# Selecting from films with (100) faces by ionisation energy

Sought: a crystal among 8 films with (100) faces with an ionisation energy of 8.15 eV, to within 0.09 eV. Calculations use PBE0@PBE in GPAW, one candidate after another. Before these calculations, all structures had been relaxed with PBE.

Each candidate's band gap is known from earlier calculations and appears in the following table.

| candidate | crystal structure | film | band gap (eV) |
|---|---|---|---|
| ZrO2(100) | P4_2/nmc | 3.6 Å | 6.19 |
| Al2Ga3As5(100) | Imm2 | 8.1 Å | 2.41 |
| AlGa2P2N(100) | Imm2 | 3.6 Å | 2.68 |
| BaLaGaO4(100) | I4mm | 4.0 Å | 4.71 |
| SnPbSe2(100) | P4/nmm | 6.5 Å | 1.50 |
| LaNbSi2O8(100) | I-4m2 | 7.0 Å | 5.14 |
| AlGa2As3(100) | Imm2 | 10.2 Å | 2.21 |
| Cd3TeSeS(100) | Imm2 | 8.9 Å | 2.55 |

Earlier results for films with (100) faces link band gap and ionisation energy: where the band gap is larger, the ionisation energy is mostly higher. This rule guides the search. SnPbSe2(100) comes first. Its ionisation energy is 5.09 eV. The result is too low. Next is LaNbSi2O8(100), whose band gap is larger at 5.14 eV, and it gives 8.71 eV. A straight line through the last two results puts the target at a band gap of about 4.58 eV. Of those left, BaLaGaO4(100) comes nearest (4.71 eV), and it gives 5.85 eV. No untried candidate has a band gap between 4.71 eV and 5.14 eV, which is where the results so far and the search rule put the wanted crystal. The search therefore stops. Its closest result was 8.71 eV, for LaNbSi2O8(100).